## Searching among crystals that contain gallium for a chosen mean nearest-neighbour distance

The question here is which of 11 crystals that contain gallium has a mean nearest-neighbour distance of 2.17 Å, within 0.02 Å. The mean nearest-neighbour distance is calculated with r2SCAN in the unnamed code, one candidate at a time.

For each candidate, the mean atomic mass is known in advance, as listed here.

| candidate | structure | mean atomic mass (u) |
|---|---|---|
| AlGaInBP4 | Pm | 43 |
| Al2GaAg3Se6 | C2 | 77 |
| Al3Ga2InAs6 | P1 | 65 |
| Ga3Sb2N | I-4m2 | 78 |
| Sc3GaN4 | Pmmm | 33 |
| Ga2InN3 | P-3m1 | 49 |
| AlGa2InSb4 | P3m1 | 96 |
| Ga3AlN4 | R-3m | 37 |
| GaAl3N4 | P6_3mc | 26 |
| ScGa4In3O12 | C2/m | 43 |
| Ga2In4As3P3 | Cm | 76 |

Earlier results for crystals that contain gallium show that those with a higher mean atomic mass mostly have a larger mean nearest-neighbour distance. This guides the choice of the next candidate. We begin with Al2GaAg3Se6, which gives 2.47 Å. The value lies above the target, so the next candidate should have a lower mean atomic mass. We choose Ga2InN3 (49 u) and obtain 2.16 Å. It matches the target of 2.17 Å, and the search stops with this crystal.